I looked for the pressure at which the density of WSiGe (I4mm) reaches 11.67 g/cm³, within 0.03 g/cm³, by calculating it with r2SCAN in the unnamed plane-wave code. Only 0, 3, 6 and 12 GPa can be used as settings.

At 6 GPa, the first calculation yields 11.38 g/cm³. At this point the result was too low. It is known that pressure raises the density, so the next run used 12 GPa and gave 11.65 g/cm³. The value is within the tolerance, so the search was complete after two runs.